The task is to find, among 14 crystals that contain lead, one whose effective hole mass is 0.429 mₑ, within 0.040 mₑ. Candidates are calculated one after another with PBEsol in Quantum ESPRESSO 7.5. From earlier calculations, the band gap of each candidate is already known:

| candidate | band gap (eV) |
|---|---|
| Si3PbC4 (Cm) | 1.460 |
| PbSbAsO6 (P312) | 1.923 |
| HfPbO3 (P4mm) | 2.177 |
| MgPbSeS (P3m1) | 0.979 |
| LaTa3Pb3O12 (R3m) | 2.978 |
| Cs2CdPbF6 (Fm-3m) | 3.545 |
| CsRbPb2Br6 (P4/mmm) | 1.415 |
| SrPb3Te4 (Pm-3m) | 0.762 |
| ZrSiGePbO8 (P2) | 1.623 |
| K2SnPbO3 (C2) | 1.163 |
| Li2Ta2PbO7 (I4/mmm) | 2.254 |
| HfTiSnPbO6 (F-43m) | 2.032 |
| NbAlPb2O6 (P4/mmm) | 0.836 |
| TiSnPb2O6 (R3m) | 2.579 |

Earlier results for crystals that contain lead show that those with a larger band gap mostly have a larger effective hole mass. We use this to guide the choice.

For TiSnPb2O6, the first crystal calculated, the effective hole mass is 0.748 mₑ.

That result is too high, so a crystal with a smaller band gap comes next: ZrSiGePbO8, whose band gap is 1.623 eV. It gives 1.331 mₑ.

With ZrSiGePbO8, the value moved the wrong way despite the guide, which shows that the band gap does not decide everything. We carry on. Since the last result is too high, tried SrPb3Te4 (a smaller band gap, 0.762 eV) and got 0.117 mₑ.

Drawing a straight line through the two latest results gives a band gap of about 0.983 eV. We take MgPbSeS, at 0.979 eV the closest of those left, and get 0.590 mₑ.

Following a straight line through the last two points, we look for a band gap near 0.905 eV. That leads to NbAlPb2O6 (0.836 eV), with a result of 0.442 mₑ.

This is the crystal we were looking for, so the search ends here.